For Li8PbO6 (R-3) I looked for the strain along [0001] under uniaxial stress that gives a uniaxial stress of 1.15 GPa, accepting a deviation of up to 0.20 GPa. The calculations were done with WC in SIESTA 5.4.2. Only the following settings can be run: -1.6, -0.8, +0.8 and +1.6 %.

At −1.6 % the result is −2.18 GPa. Status: the value is too low. From physics, more stretching needs more tensile stress. I therefore ran +0.8 % next, which returned 1.01 GPa. That meets the target within tolerance. I ended the search after two runs.